### Screening crystals that contain tin for a given elastic constant C11

Target: elastic constant C11 = 66.2 GPa ± 9.0 GPa. Candidates: 12 crystals that contain tin. Method: PET-OMat-S in UPET, one candidate per run.

The mean nearest-neighbour distance of each candidate is known from earlier calculations and is listed below.

| candidate | structure | mean nearest-neighbour distance (Å) |
|---|---|---|
| LiAgSnSb2 | P-4m2 | 2.84 |
| SnC4 | R3m | 1.80 |
| CuAgSn2 | P-3m1 | 2.72 |
| Si7Sn | P-4m2 | 2.41 |
| Cs2SnPbI6 | P4/m | 3.35 |
| CuSnTeSe | R3m | 2.78 |
| Cu2SnSb | P-6m2 | 2.63 |
| BeAg2SnSe4 | I-4 | 2.41 |
| CdSnPbS3 | P3m1 | 2.85 |
| ScMn6Si3Sn3 | P-6m2 | 2.59 |
| Hf5SnN8 | F-43m | 2.13 |
| Mn3Fe3Sn2 | P4mm | 2.68 |

In earlier results for crystals that contain tin, the elastic constant C11 mostly falls as the mean nearest-neighbour distance rises: a larger mean nearest-neighbour distance goes with a lower elastic constant C11. The candidates are chosen accordingly.

Run 1: Si7Sn, 149.4 GPa. Too high. Next: CuAgSn2, with a larger mean nearest-neighbour distance (2.72 Å). Result: 79.6 GPa. A straight line through the last two results puts the target at a mean nearest-neighbour distance of about 2.78 Å. Of the crystals left, CuSnTeSe comes nearest, with 2.78 Å, and gives 77.5 GPa. Since the value lies above the target, LiAgSnSb2 is chosen for its larger mean nearest-neighbour distance of 2.84 Å. It yields 59.9 GPa. This crystal is the one sought, and the search ends after four runs.